Task: find the pressure at which the density of Mg3ZnO4 (P4/mmm) reaches 5.022 g/cm³, within 0.020 g/cm³. Calculations use LDA in SIESTA 5.4.2. Runs can only be made at the following settings: 0, 5, 10 and 20 GPa.

A first run at 10 GPa gives a value of 4.802 g/cm³. Status: the value is too low. It is known that pressure raises the density. Setting 20 GPa lies on the side this indicates, and its result is 5.010 g/cm³. That meets the target of 5.022 g/cm³ within the set tolerance, so no further runs are needed.